We search 9 crystals of space group C2/c for one with a formation energy of −2.115 eV/atom (to within 0.070 eV/atom), calculating candidates one by one with SevenNet-l3i5 in SevenNet 0.13.0. Each candidate's mean atomic mass is already available, as shown below.

| candidate | mean atomic mass (u) |
|---|---|
| LaYSi2O7 | 36 |
| SbO2 | 51 |
| MgZnGe2O6 | 33 |
| TiGe2O6 | 32 |
| CaSn2O5 | 45 |
| CaPb2O5 | 67 |
| Al2SiO5 | 20 |
| YNbO4 | 41 |
| CaGe2O5 | 33 |

Since earlier results for crystals of space group C2/c mostly pair a higher mean atomic mass with a higher formation energy, we choose candidates accordingly.

MgZnGe2O6 comes first, and its formation energy is −1.849 eV/atom. The value is above the target. The next candidate should have a lower mean atomic mass. TiGe2O6 has 32 u, and it gives −2.083 eV/atom. With this result the crystal meets the target of −2.115 eV/atom, and we stop after two runs.